The question is which biaxial strain in the (111) plane gives Ag (fcc) a Fermi velocity of 14.42 ×10⁵ m/s, within 0.01 ×10⁵ m/s. It is answered by calculations with MS-PBEl, carried out in VASP. Calculations are available only at the following settings: -1.5, -0.75, 0, +0.75 and +1.5 %.

The first setting tried is 0 %, and the value there is 14.34 ×10⁵ m/s. This is too low, and one run does not show which way to move, so a second run is made at +0.75 %. It gives 14.30 ×10⁵ m/s. A linear estimate based on the last two runs gives about -1.50 %. Taking the nearest available setting, -1.5 %, the result is 14.42 ×10⁵ m/s. As this falls within the tolerance, the search is complete.